# Search among crystals that contain hafnium for a specified formation energy

Calculations with MS2 in VASP 6.6.1 were performed for one candidate at a time, in order to identify among 9 crystals that contain hafnium one whose formation energy is −1.4753 eV/atom, within 0.0900 eV/atom.

The candidates are listed below together with their known mean atomic mass.

\begin{tabular}{lr}
\hline
candidate & mean atomic mass (u) \\
\hline
Hf2TeN (Pmm2) & 124.6 \\
Mg4HfTiSe8 (P222\_1) & 68.2 \\
HfSi2GeO8 (I-4m2) & 36.3 \\
HfPtRuSi2 (I-4m2) & 106.2 \\
ZrHfN2 (P4/mmm) & 74.4 \\
HfTaNbN3 (P3m1) & 82.4 \\
ZrHf3O8 (P-42m) & 62.9 \\
SrHf2SnO6 (P4/mmm) & 65.9 \\
Hf2TaC3 (P-3m1) & 95.7 \\
\hline
\end{tabular}

Among crystals that contain hafnium, a higher mean atomic mass has been found in earlier results to go mostly with a higher formation energy, and the choice of candidates was guided accordingly.

The calculation for HfTaNbN3, taken first, gave −1.2400 eV/atom. Too high a result led to the choice of a crystal with a lower mean atomic mass, namely Mg4HfTiSe8 (68.2 u), which yielded −1.2704 eV/atom. As the value exceeded the target, SrHf2SnO6, whose mean atomic mass is lower at 65.9 u, was calculated next and gave −3.0367 eV/atom. The search was concluded without a match. On the basis of the results obtained and the rule by which the search was guided, the sought crystal would be expected to have a mean atomic mass between 65.9 u and 68.2 u, but none of the remaining untried candidates falls in that range. The closest value found was that of Mg4HfTiSe8, at −1.2704 eV/atom.